## Finding the share of Sc replaced by Y that gives Sc3Al (P6_3/mmc) the wanted lattice parameter a

At which share of Sc replaced by Y does the lattice parameter a of Sc3Al (P6_3/mmc) reach 6.2454 Å, within 0.0080 Å? To answer this, we ran PBEsol calculations in Quantum ESPRESSO. The available runs cover 0, 5.56, 8.33 and 16.67 %, and nothing in between or beyond.

The search begins at 0 %, with a result of 6.2292 Å. At the end of the range, the first run gave a value that is too low. That leaves settings on one side only. Next is 5.56 %, which gives 6.2670 Å. The results for 0 % and 5.56 % bracket the target of 6.2454 Å, and there is no setting between them. Neither is within the tolerance, so the search stops without a match. The nearest result is 6.2292 Å, from 0 %. Connecting the two results by a straight line, the target is met at about 2.4 %.